Out of 12 crystals of space group R3, we want the one with a band gap of 2.69 eV within 0.20 eV. The band gap comes from PBE calculations in CP2K 2026.2, done candidate by candidate.

The candidates and their known mean atomic mass are listed in the table below.

```
candidate,mean atomic mass (u)
K6NbSbSe8,67.6
Al3Ga3WO12,35.0
AlGa2InSe6,75.5
Cr2BiSbO6,53.1
K6NbAsSe8,64.6
LaLuYScO6,54.4
Si3Ge3N8,29.6
LaSc2FeO6,38.1
K6NbPSe8,61.9
Mg2ZrTiO6,28.4
Ni4Si3Ge,49.0
Pd4Te7S,112.6
```

For crystals of space group R3, earlier results show a band gap that is mostly smaller where the mean atomic mass is higher. We let this guide which candidate to try.

The first candidate is AlGa2InSe6. Its band gap comes out as 0.00 eV.

Since we fell short, we look for a lower mean atomic mass. Si3Ge3N8, at 29.6 u, gives 2.82 eV.

This is close enough to the target of 2.69 eV, and the search ends with this crystal after two runs.